The task is to find the thickness of a film with (100) faces at which Ni2WMo2 (C2/m) has a density of states near the Fermi level of 1.12 states/eV per atom, to within 0.01 states/eV per atom. Calculations with PBE, run in Quantum ESPRESSO 7.5, are used for this. The setting can take only the values 4, 7.9, 11.9 and 15.9 Å, and each run uses one of these.

A first calculation at 15.9 Å gives 0.87 states/eV per atom. An extreme setting was used first, and the value it produced is below the target. Because no setting lies further out, the search proceeds inward to 7.9 Å, which gives 0.97 states/eV per atom. Continuing in the same direction, the next run is at 4 Å, giving 1.12 states/eV per atom. The target is reached within the tolerance after three runs, and the search ends here.

In order of execution, the runs described above are as follows.

| thickness (Å) | DOS within 0.2 eV of the Fermi level (states/eV per atom) |
|---|---|
| 15.9 | 0.87 |
| 7.9 | 0.97 |
| 4 | 1.12 |